The goal is the biaxial strain in the (11-20) plane that brings the density of TiVC2 (R-3m) to 5.523 g/cm³, with a tolerance of 0.020 g/cm³. The runs use r2SCAN in VASP 6.6.1. Our setup supports runs at -2, -1, 0, +1 and +2 % only.

Starting at +1 %, the calculation gives 5.290 g/cm³.

The current result is too low, and stretching a crystal usually lowers its density. The next run therefore uses 0 % and yields 5.370 g/cm³.

A straight line through the last two runs reaches the target at about -1.9 %. The nearest available setting is -2 %, which gives 5.531 g/cm³.

The target of 5.523 g/cm³ is met within the tolerance, so no further run is needed.